Using PBE in VASP, we calculate the change in volume per atom of 8 bismuth-doped crystals one at a time until one lies within 0.2 % of 2.4 %.

For each candidate the distance to the site's neighbours is already known from previous calculations, as shown below.

\begin{tabular}{lrrr}
\hline
candidate & crystal structure & defect & mean distance to neighbours (Å) \\
\hline
MgCdTe2 & P3m1 & Bi-doped, cell of 36 atoms & 2.8917 \\
SiO2 & C2/c & Bi-doped, cell of 36 atoms & 2.1160 \\
AlGaCdS4 & P2 & Bi-doped, cell of 28 atoms & 2.7598 \\
SrMg2FeH8 & P-3m1 & Bi-doped, cell of 36 atoms & 2.3826 \\
SiGe & Pmm2 & Bi-doped, cell of 32 atoms & 2.6880 \\
Be4Se3S & P-43m & Bi-doped, cell of 32 atoms & 2.4557 \\
SrSnO3 & cubic perovskite & Bi-doped, cell of 40 atoms & 2.1287 \\
Sr3HfTi2O9 & P4/mmm & Bi-doped, cell of 30 atoms & 2.7842 \\
\hline
\end{tabular}

The search is guided by earlier results for bismuth-doped crystals: where the distance to the site's neighbours is larger, the change in volume per atom is mostly smaller.

The first candidate is Bi-doped Be4Se3S. Its change in volume per atom comes out as 3.5 %.

This is too high, so the next candidate has a larger distance to the site's neighbours: Bi-doped SiGe, with 2.6880 Å. It gives 2.4 %.

This crystal is the one that was looked for, and the search ends.